The aim is a volume per atom of 10.843 Å³ (tolerance 0.020 Å³) for Ca2SiO4 (I4/mmm), to be reached by adjusting the biaxial strain in the (100) plane. All runs are carried out with the unnamed code at the PBE0 level. No settings other than -1, 0, +1 and +2 % are available for runs.

Starting at 0 %, the calculation yields 10.559 Å³. A value that is too low has been obtained up to this point. Given that stretching a crystal usually gives it more volume, the next run is made at +1 %. The result is 10.697 Å³.

From a straight line through the two latest points, the target is expected at about +2.1 %. A run at +2 %, the nearest possible setting, gives 10.840 Å³. With this result inside the tolerance, the search is complete after three runs.